Which pressure gives Ta2W2MoN5 (C2) a density of 14.30 g/cm³? We accept results within 0.02 g/cm³. The calculations use UPET 0.3.1 with PET-OMat-S. Only a fixed set of settings can be used. These are 0, 2, 4, 6 and 8 GPa.

We start at 0 GPa. The result is 14.06 g/cm³. From physics we know that pressure raises the density. The current value is too low, so we move to 4 GPa. The result is 14.22 g/cm³.

A linear estimate puts the target at about 6.0 GPa. We choose the nearest setting, 6 GPa. The run gives 14.30 g/cm³. This is close enough to 14.30 g/cm³. The search ends after three runs.